## Matching a target electronic permittivity within crystals of three elements

Target: an electronic permittivity of 3.09, within 0.20, among 10 crystals of three elements. Candidates are computed in turn with r2SCAN+D3(BJ) in the unnamed code. The geometries used here were relaxed with r2SCAN beforehand. Each candidate's band gap, taken from earlier calculations:

| candidate | structure | band gap (eV) |
|---|---|---|
| LaCS | C2/m | 2.01 |
| Si2N2O | Cmc2_1 | 5.61 |
| ZrHfO4 | Pc | 4.34 |
| ZnGeO3 | R3c | 2.46 |
| ScAl3O6 | R-3 | 5.60 |
| Cu2SiS3 | Cmc2_1 | 1.54 |
| YScO3 | Cm | 4.37 |
| LaNbS4 | I4_1/a | 1.58 |
| ThTi2O6 | C2/m | 3.44 |
| LiNbO3 | R3c | 4.00 |

Among crystals of three elements, those whose band gap is larger have mostly shown a lower electronic permittivity in earlier results. The search uses this as a guide. The search starts with ZrHfO4, which gives 4.70. To come down, the next choice is Si2N2O, whose band gap of 5.61 eV is larger. It gives 3.19. This crystal is the one the search was looking for.